For Hf2Ti3CN4 (I4mm) I look for the biaxial strain in the (110) plane that brings the density to 9.02 g/cm³, give or take 0.01 g/cm³, using CHGNet 0.3.0 in the chgnet package. I can only run the calculations at -3, -2, -1 and 0 %.

Run 1, at 0 %, gives 8.86 g/cm³. The value so far is too low. Since stretching a crystal usually lowers its density, I moved to -2 %, which gives 9.02 g/cm³. This is close enough to 9.02 g/cm³, and the search ends.